# Target mean nearest-neighbour distance of Sn (diamond): search over the pressure

The mean nearest-neighbour distance of Sn (diamond) is to be brought to 2.8116 Å, within 0.0020 Å, by choosing the pressure. Calculations use PBEsol in the unnamed code. Only the settings 0, 0.5, 1, 1.5 and 2 GPa are available for calculation.

The first run, at 0 GPa, gives 2.8322 Å.

The search has so far given a value that is too high. We used the fact that pressure usually brings the atoms closer together to choose the next setting. That setting is 1 GPa. The result is 2.8107 Å. The deviation from 2.8116 Å is within the tolerance. In total, the search took two runs.